# The biaxial strain in the (100) plane at which MnFeNi2 (Pmmm) reaches the wanted volume per atom

For MnFeNi2 (Pmmm), we want a volume per atom of 11.408 Å³ (within 0.020 Å³) and ask which biaxial strain in the (100) plane gives it. Calculations with MEAM in LAMMPS 22 Jul 2025 were used to find out. Our choice was restricted to the settings we could actually run, which were -2, -1, 0, +1 and +2 %.

The run at 0 % comes out at 11.601 Å³.

Since stretching a crystal usually gives it more volume and our value was too high, it made sense to try -2 % next. That run gave 11.363 Å³.

The target falls between what we got at -2 % and at 0 %. We therefore ran -1 %, between the two, and got 11.476 Å³.

We could not find a setting that hits 11.408 Å³ within the tolerance. It sits between the results of the neighbouring settings -2 % and -1 %. Of these, -2 % comes closest with 11.363 Å³. Drawing a straight line between them suggests the target would be reached at about -1.6 %.